At what biaxial strain in the (0001) plane does the strain normal to the plane of Ba2BiSbO6 (R-3) reach 0.913 %, within 0.090 %? We answer this with PET-MAD-S 1.6 calculations in UPET. The settings open to us are limited to -1, -0.5, +0.5 and +1 %.

A first calculation at +1 % yields −0.871 %. A crystal that is stretched in a plane usually gets thinner across it, as is well established. With the value too low, the search moves to −0.5 % and obtains 0.479 %.

A straight line through the last two runs reaches the target at about −0.98 %. The nearest available setting is −1 %, which gives 0.972 %. That meets the tolerance, and the search finishes after three runs.

The table below summarises each run in turn, in the order carried out.

```
strain (%)  normal strain (%)
1                      −0.871
−0.5                    0.479
−1                      0.972
```